We searched for the share of O replaced by S that brought the density of CdO (zinc blende) to 5.97 g/cm³, within 0.08 g/cm³, using PBE+D3(BJ) calculations in SIESTA. Runs were limited to 0, 25, 50, 75 and 100 %, and the answer was sought among these settings only.

At 100 %, the first calculation gave 4.74 g/cm³. The opening run sat at one end of the range of settings, and its result was too low. That left settings on one side only, and the run at 50 % that followed gave 5.52 g/cm³. From the last two runs, a linear estimate placed the target near 21 %. We used the closest available setting, 25 %, and obtained 5.92 g/cm³. This was within the tolerance, and the search ended there.